Among crystals of space group Cmc2_1: a crystal with a specified bulk modulus

This brief searches 13 crystals of space group Cmc2_1 for a bulk modulus of 200 GPa within 7 GPa. Candidates are calculated one by one with MACE-MPA-0 in MACE.

The volume per atom of each candidate, from earlier calculations, is listed below.

```json
[
  {"candidate": "Cs2TeSe2", "volume per atom (Å³)": 42.30},
  {"candidate": "Ga3P2N", "volume per atom (Å³)": 17.31},
  {"candidate": "Ge2N2O", "volume per atom (Å³)": 14.16},
  {"candidate": "MoAsP", "volume per atom (Å³)": 15.55},
  {"candidate": "Al3As2P", "volume per atom (Å³)": 22.60},
  {"candidate": "Al3AsN2", "volume per atom (Å³)": 13.75},
  {"candidate": "NbSi2C3", "volume per atom (Å³)": 11.67},
  {"candidate": "B3PN2", "volume per atom (Å³)": 8.16},
  {"candidate": "Li2SnO3", "volume per atom (Å³)": 12.44},
  {"candidate": "Si3N2O3", "volume per atom (Å³)": 9.41},
  {"candidate": "Ga4CO4", "volume per atom (Å³)": 14.06},
  {"candidate": "Zn2CdTe3", "volume per atom (Å³)": 32.01},
  {"candidate": "Sr2YInSe5", "volume per atom (Å³)": 28.44}
]
```

Earlier results for crystals of space group Cmc2_1 show that those with a larger volume per atom mostly have a lower bulk modulus, which guides the choice.

The first candidate is Sr2YInSe5, with a bulk modulus of 35 GPa. Below target. Next is B3PN2, whose volume per atom is smaller, at 8.16 Å³. It returns 199 GPa. The search ends with this crystal, which meets the target after two runs.